Here we look for a pressure that brings the density of In2SbP (R3m) to 5.5 g/cm³. The tolerance is 0.1 g/cm³. The runs use PBEsol in VASP 6.6.1. The calculations can be done at 0, 2, 4 and 8 GPa. No other settings are available.

At 0 GPa, the first run gives 5.3 g/cm³. With the value too low, we look to what we know: pressure raises the density. This points to 4 GPa, which gives 5.7 g/cm³. From the last two runs, a linear estimate puts the target at about 2.0 GPa. We take 2 GPa, the closest available. It gives 5.5 g/cm³. The search ends here, after three runs, since this result meets the target within the tolerance.